We look for the biaxial strain in its plane at which WSeS (single layer) has a film height of 3.28 Å, within 0.01 Å, using PBE+SOC in VASP. Keep in mind that runs can be done only at -2, -1, 0, +1 and +2 %.

We start at 0 % and obtain 3.25 Å. We are below the target and cannot yet tell which way to move, so we run at -1 %. The result is 3.27 Å. The result lies within the tolerance, and the search is done after two runs.